This section reports on a search among 12 crystals of space group Pm-3m for one with a volume per atom of 25.3 Å³, with a tolerance of 0.7 Å³. Each candidate is calculated in turn with PBE in VASP 6.6.1. The known values of mean atomic mass for the candidates are collected in the table below.

```
candidate  mean atomic mass (u)
NaZr4                      77.6
Rb4O                       71.6
Ge3Se4                     76.3
CsCu6                      73.5
CsSc3Fe                    64.7
Zr2B3                      43.0
PtGe                      133.9
BiCl3O                     66.3
Na4HF3                     18.7
Ge3Cl2                     57.8
Mg4TlF3                    44.8
C3BrN                      26.0
```

Within crystals of space group Pm-3m, earlier results suggest that the volume per atom is mostly larger where the mean atomic mass is higher. The candidates are chosen with this in mind.

The first candidate is Zr2B3, whose volume per atom comes out as 15.1 Å³.

Since the value falls short of the target, the next candidate was chosen with a higher mean atomic mass. This is Ge3Se4, at 76.3 u, and the result was 25.2 Å³.

This crystal is therefore the one sought, and the search is concluded after two runs.